**Target maximum gap near the Fermi level among point defects in crystals that contain germanium**

Which of 12 point defects in crystals that contain germanium has a maximum gap near the Fermi level of 4.525 eV, within 0.200 eV? The maximum gap near the Fermi level is calculated with r2SCAN in VASP, one candidate at a time. From earlier calculations, the candidates have the following distances to the site's neighbours.

| candidate | crystal structure | defect | mean distance to neighbours (Å) |
|---|---|---|---|
| TiGeO4 | Cmmm | Pd-doped, cell of 24 atoms | 1.983 |
| GeTe | R3m | Cd-doped, cell of 32 atoms | 3.085 |
| ZrHfGe2O8 | I-4 | Ga-doped, cell of 24 atoms | 1.860 |
| Ge2SeS3 | – | 16.7% P, sheet | 2.398 |
| Ga4GeO8 | C2/m | 12.5% Pb | 2.264 |
| MgCu2GeTe4 | I-42m | Cd-doped, cell of 32 atoms | 2.811 |
| CdGeO3 | R-3 | 12.5% Sb | 2.400 |
| SiGe7 | R3m | Al-doped, cell of 32 atoms | 2.444 |
| GeSn2Te2Se | P3m1 | S-doped, cell of 24 atoms | 3.110 |
| Si3Ge | Pmma | Ga-doped, cell of 32 atoms | 2.400 |
| Si2Ge3SnN8 | Pm | In-doped, cell of 28 atoms | 2.028 |
| Si3GeO8 | C2 | Al-doped, cell of 24 atoms | 1.732 |

In earlier results for point defects in crystals that contain germanium, distances to the site's neighbours and maximum gaps near the Fermi level mostly move in opposite directions, a larger distance to the site's neighbours going with a smaller maximum gap near the Fermi level. This guides the choice. Ga-doped Si3Ge comes first and yields 0.463 eV. The result is too low. Al-doped Si3GeO8, with the smaller distance to the site's neighbours of 1.732 Å, follows and gives 5.177 eV. A straight line through the last two results puts the target at a distance to the site's neighbours of about 1.824 Å. Nearest among those left is Ga-doped ZrHfGe2O8 (1.860 Å), which gives 4.641 eV. This crystal is therefore the answer, found after three runs.